# Locating a prescribed mean nearest-neighbour distance among crystals of space group Pmm2

Which of 11 crystals of space group Pmm2 has a mean nearest-neighbour distance of 2.02 Å, to within 0.03 Å? To answer this, candidates are calculated one after another with PET-OMat-S, using UPET. For all candidates the mean atomic mass is available in advance. The values are as follows.

| candidate | mean atomic mass (u) |
|---|---|
| ZrTiMo2Si4 | 55.4 |
| Al4SbAs2P | 51.3 |
| Co2NiMo | 68.1 |
| CsSnIBrCl | 98.8 |
| ZrNbGe2O6 | 42.5 |
| NiCu2Rh | 72.2 |
| ZrHf2GeO8 | 54.1 |
| GaInAsN | 68.4 |
| CsLuScAsC | 88.0 |
| TiTaW2Si4 | 88.6 |
| SiSn2Pb | 118.2 |

For crystals of space group Pmm2, a higher mean atomic mass has mostly been accompanied by a larger mean nearest-neighbour distance in earlier results. This relation is used to direct the search. The first candidate is GaInAsN, whose mean nearest-neighbour distance comes out as 2.21 Å. The result lies above the target. Accordingly, ZrHf2GeO8 was selected, whose mean atomic mass of 54.1 u is lower. Its calculation yielded 2.01 Å. This crystal meets the requirement, and the search is accordingly closed.